We determine the share of Zn replaced by Cd at which the effective hole mass of BaZnSeO (Pm) reaches 0.521 mₑ within 0.010 mₑ, using PBE calculations in the unnamed plane-wave code. Within this study, simulations are restricted to 0, 50, 75 and 100 %.

Initially, at 0 %, the value is 0.634 mₑ. An initial calculation at the limit of the range gave a value above the target. Only settings in one direction are therefore left, and 75 % follows with 0.407 mₑ. Following a straight line through the latest pair of runs points to roughly 37 %. The calculation at 50 % returns 0.519 mₑ. This lies within the tolerance of the target, so the search ends after three runs.